Which of the zinc-doped crystals has the target substitution energy?

Which of 13 zinc-doped crystals has a substitution energy of 5.718 eV, within 0.200 eV? We calculate the substitution energy one candidate at a time with SevenNet-0+D3(BJ) in SevenNet.

The table below lists the change in volume per atom for each candidate, taken from earlier calculations.

| candidate | crystal structure | defect | change in volume (%) |
|---|---|---|---|
| AlGaIn2P4 | P3m1 | Zn-doped, cell of 32 atoms | 0.011 |
| Al3GaO6 | R3 | Zn-doped, cell of 40 atoms | 1.975 |
| GaInSe2 | P-6m2 | Zn-doped, cell of 32 atoms | −0.802 |
| Al5GaAs6 | P3m1 | Zn-doped, cell of 36 atoms | 0.169 |
| In4TeSe2S | P3m1 | Zn-doped, cell of 32 atoms | −0.879 |
| CaMgSi2O6 | C2/c | Zn-doped, cell of 40 atoms | 0.353 |
| ScInCu2O4 | P-3m1 | Zn-doped, −1% biaxial strain in the (0001) plane, cell of 32 atoms | −0.820 |
| CsAlO2 | Fd-3m | Zn-doped, cell of 32 atoms | 1.664 |
| GaInAs2 | Amm2 | Zn-doped, cell of 32 atoms | −0.046 |
| Al4As3P | P-43m | Zn-doped, cell of 32 atoms | 0.107 |
| GaAgSe2 | I-42d | Zn-doped, cell of 40 atoms | −0.162 |
| MgIn4HgS8 | F-43m | Zn-doped, cell of 56 atoms | −1.143 |
| Al2SiO5 | Pnnm | Zn-doped, cell of 32 atoms | 2.396 |

To pick the next candidate, it helps that in earlier results for zinc-doped crystals, those with a larger change in volume per atom mostly had a higher substitution energy.

We start with Zn-doped GaAgSe2, which gives a substitution energy of 0.335 eV.

Too low a value calls for a larger change in volume per atom. The candidate Zn-doped Al2SiO5, with 2.396 %, is calculated next and gives 5.822 eV.

This is the crystal we were looking for, so the search stops here.